The aim is to identify, among 9 crystals that contain oxygen, one with a longitudinal speed of sound of 6.236 km/s within 0.060 km/s. The candidates are calculated one after the other with MACE-MPA-0 in MACE.

For all candidates the mean atomic mass is known in advance. The values are given in the following table.

| candidate | structure | mean atomic mass (u) |
|---|---|---|
| Mg3CdO4 | Cm | 31.2 |
| Sr2LiReO6 | Fm-3m | 46.4 |
| Zn2HgO3 | R-3m | 63.2 |
| SrCaHf2O6 | Pmm2 | 58.1 |
| Mg2Zn3O5 | Imm2 | 32.5 |
| NaLiAl2O4 | Pc | 18.5 |
| ZrHf2NbO8 | C222 | 55.8 |
| LiTa2AgO6 | R32 | 57.3 |
| Ba2TaSnO6 | Fm-3m | 67.0 |

In earlier results for crystals that contain oxygen, the longitudinal speed of sound mostly falls as the mean atomic mass rises, a higher mean atomic mass going with a lower longitudinal speed of sound. This trend guides the selection.

The calculation is first performed for Sr2LiReO6, yielding a longitudinal speed of sound of 5.046 km/s.

This result is too low, so a crystal with a lower mean atomic mass is taken next: NaLiAl2O4, with a mean atomic mass of 18.5 u. It gives 7.177 km/s.

A straight line through the last two results places the target at a mean atomic mass of about 30.8 u. Of the candidates left, Mg3CdO4 comes nearest, with 31.2 u, and it gives 6.232 km/s.

This crystal meets the target of 6.236 km/s within the tolerance and is thus the one that was sought. The search required three runs.